Among 11 crystals that contain gallium, one with an effective electron mass of 0.517 mₑ, within 0.010 mₑ, is sought. Candidates are calculated one at a time with GLLB-SC in GPAW. Geometries come from a prior relaxation with PBE. The table lists the band gap of each candidate, as obtained in earlier calculations.

```
candidate    structure  band gap (eV)
Ga4Se3S3            P1          2.274
Ga4SbAsP2         Pmm2          0.625
Ga2AsP             R3m          1.400
Ga5InN6             Cm          2.084
Ga3InN4             Cm          1.749
AlGaAsP            R3m          1.928
YScGaN3           P3m1          2.392
ScGa2BAs4           Pm          0.550
Al2Ga4Sb3P3      P-4m2          0.732
AlGaBN3           P3m1          4.911
Li2AlGaO4         C2/m          7.355
```

The choice is guided by earlier results for crystals that contain gallium: where the band gap is larger, the effective electron mass is mostly larger as well. The first candidate is Ga2AsP, with an effective electron mass of 0.080 mₑ. The result is too low, so Li2AlGaO4 follows, with a larger band gap of 7.355 eV. It yields 0.516 mₑ. With the result inside the tolerance of the target, this crystal is the one sought. The search took two runs.